Aim: find among 10 crystals of two elements one whose effective electron mass is 0.701 mₑ, within 0.030 mₑ. Candidates are run one by one with rev-vdW-DF2 in VASP.

The minimum direct gap of each candidate is known from earlier calculations:

```
candidate  structure  minimum direct gap (eV)
HfCl4           P2/c                     3.87
InBr            Cmcm                     1.27
BiF5        P6_3/mmc                     2.03
MoSe2       P6_3/mmc                     1.42
HgS           P3_221                     1.18
HgS             Pnma                     1.71
BiBr            C2/m                     0.57
MoO3            Pnma                     2.63
MoS2        P6_3/mmc                     1.67
MoTe2       P6_3/mmc                     1.02
```

The choice is steered by earlier results for crystals of two elements, in which minimum direct gap and effective electron mass mostly rise together, a larger minimum direct gap going with a larger effective electron mass.

The first candidate is HfCl4, and its effective electron mass comes out as 2.456 mₑ.

As the result is above the target, the next candidate should have a smaller minimum direct gap. MoSe2, at 1.42 eV, comes out at 0.557 mₑ.

By a linear estimate the target sits at a minimum direct gap of about 1.61 eV, so the next candidate is MoS2, with 1.67 eV, the nearest of those left. Result: 0.610 mₑ.

The last two results, joined by a straight line, point to a minimum direct gap of about 2.10 eV. Running BiF5 (2.03 eV), the nearest remaining, gives 0.691 mₑ.

This is the crystal we were looking for, so the search stops here.